I want to know at which share of Ge replaced by Si the static permittivity of ZnGeN2 (P2_1/c) reaches 10.01, within 0.04. I answer this with PBE calculations in the unnamed code. The available runs cover 0, 25, 50, 75 and 100 % and nothing in between.

My first calculation is at 50 %. It gives 10.20. That is too high, and one run does not tell me which way to go, so I try 75 % next. It gives 10.02. That is within the tolerance, so I ended the search here after two runs.